## Finding the strain along [0001] under uniaxial stress that gives SiGe (P-3m1) the wanted maximum zone-centre phonon frequency without LO shift

This search concerns SiGe (P-3m1). We want the strain along [0001] under uniaxial stress at which its maximum zone-centre phonon frequency without LO shift is 494.43 cm⁻¹, within 2.00 cm⁻¹. All runs use PET-OMat-S in UPET. You can run the calculation at -4.5, -3, -1.5 and 0 %, but at no other setting.

First we calculate at 0 %. This gives 458.69 cm⁻¹. The first run used the setting at one end of the range, and its value is too low. Only settings on one side are left. The next run uses −3 %. It gives 484.96 cm⁻¹. A linear estimate from the last two runs gives about −4.1 %. The nearest setting available is −4.5 %. There we get 495.77 cm⁻¹. This lies within the tolerance. The search took three runs.